A wanted pressure for TlBiS2 (R-3m): finding the right biaxial strain in the plane normal to [001]

In this example, the biaxial strain in the plane normal to [001] is sought at which the pressure of TlBiS2 (R-3m) reaches 0.59 GPa, within 0.07 GPa. The question is answered by calculations with PBEsol in the unnamed plane-wave code. Runs are restricted to a fixed set of settings, namely -3, -2.4, -1.2 and −0.6 %.

First, the calculation is run at −0.6 %, giving 0.30 GPa.
So far the result is too low. It is known that stretching a crystal lowers the pressure in it. Accordingly, −1.2 % is tried next, and 0.61 GPa is obtained.
The result is close enough to the target, 0.59 GPa, and no further runs are needed. In total, two runs were made.